The target is a mean nearest-neighbour distance of 2.307 Å for CoNi2RuSi8 (R-3m), with a tolerance of 0.002 Å. The pressure is varied between runs, each calculated with r2SCAN in VASP. At settings other than 0, 3, 6, 9 and 12 GPa, no runs could be done.

The calculation at 9 GPa serves as a starting point and gives 2.285 Å.

The current result is too low, and pressure usually brings the atoms closer together. This fixes the side on which the next setting is chosen. At 6 GPa the calculation gives 2.296 Å.

A linear estimate from the last two results places the target near 3.0 GPa. The run is made at 3 GPa, the closest available setting, and yields 2.308 Å.

This result is close enough to the target of 2.307 Å, so the search stops here, after three runs in total.

Each of the runs discussed above appears in the table below, in order of execution.

| pressure (GPa) | mean nearest-neighbour distance (Å) |
|---|---|
| 9 | 2.285 |
| 6 | 2.296 |
| 3 | 2.308 |